This section seeks, among 13 crystals of three elements, one whose minimum direct gap is 1.1 eV within 0.1 eV. Each candidate is calculated in turn with PBEsol in the unnamed code.

From earlier calculations, the formation energy is available for every candidate. These values appear in the table that follows.

| candidate | formation energy (eV/atom) |
|---|---|
| TaInN2 (P3m1) | −0.39 |
| Sr3MgO4 (P4/mmm) | −2.64 |
| GaAlP2 (Pmn2_1) | −0.49 |
| HfGeO4 (P-6m2) | −2.42 |
| NaHO (P2_1/m) | −1.35 |
| BaW2S6 (C2/m) | −0.88 |
| Na3VTe4 (P-43m) | −0.45 |
| ScNbO4 (I-4m2) | −3.13 |
| YCuO2 (R-3m) | −2.41 |
| Al4As3P (Amm2) | −0.47 |
| Al5GaN6 (P31m) | −1.32 |
| Na3PO4 (Pnma) | −2.21 |
| ScInO3 (Cm) | −2.54 |

Among crystals of three elements, a higher formation energy has mostly gone with a smaller minimum direct gap in earlier results, and the choice of candidates follows this.

For GaAlP2, the first candidate, the minimum direct gap comes out as 1.4 eV.

The result is too high, so the next candidate should have a higher formation energy: TaInN2, at −0.39 eV/atom, which gives 0.4 eV.

Since the value is too low, a crystal with a lower formation energy is chosen next. This is Al4As3P, with −0.47 eV/atom, and it gives 1.3 eV.

Next comes Na3VTe4, chosen for its higher formation energy of −0.45 eV/atom because the last result was too high, and it yields 1.1 eV.

This crystal is therefore the one that was sought.